Calculations with r2SCAN in the unnamed plane-wave code are used to find a biaxial strain in the (0001) plane for Al5InSbN5 (P3m1). At that setting, the volume per atom should equal 14.454 Å³ within 0.050 Å³. Only the settings -2, -1, 0, +1 and +2 % can be computed. Values between them are not available.

The search starts at −1 %, which gives 13.732 Å³. The current value is too low. We recall that stretching a crystal usually gives it more volume. This points to 0 % as the next setting, and the calculation gives 13.968 Å³.

A straight line through the two latest results suggests about +2.1 %. Since +2 % is the nearest setting, we run there. It gives 14.475 Å³. The run at +2 % gives 14.475 Å³, which meets the target of 14.454 Å³. This required three runs.